Question: for which strain along [0001] under uniaxial stress is the volume per atom of GaInO3 (P6_3/mmc) equal to 12.14 Å³, within 0.01 Å³? I settle it with calculations at the PBE level in GPAW. The settings available to me are 0, +0.5, +1 and +1.5 %, and nothing in between.

Starting at 0 %, I get 12.12 Å³. The result is too low. I know that stretching a crystal usually gives it more volume, so the next setting is +0.5 %. It gives 12.14 Å³. That is close enough to the target of 12.14 Å³, and I stop.